For Ge (diamond), the share of Ge replaced by Si is sought at which the density equals 3.11 g/cm³ within a tolerance of 0.10 g/cm³. The density is calculated with PET-OMat-S using UPET 0.3.1. Calculations are available only at 0, 12.5, 50, 75 and 100 %.

Starting at 0 %, the calculation gives 5.03 g/cm³.

A value that is too high at the very edge of the range leaves only one direction open. Accordingly, 12.5 % is tried next, with a result of 4.76 g/cm³.

A straight line through the last two runs reaches the target at about 89 %. The nearest available setting lies at 100 %, where the result is 2.28 g/cm³.

A straight line through the two most recent results suggests the target near 71 %. The closest available setting is at 75 %, and there the value is 3.08 g/cm³.

The result meets the target of 3.11 g/cm³ within the tolerance, so the search stops after four runs.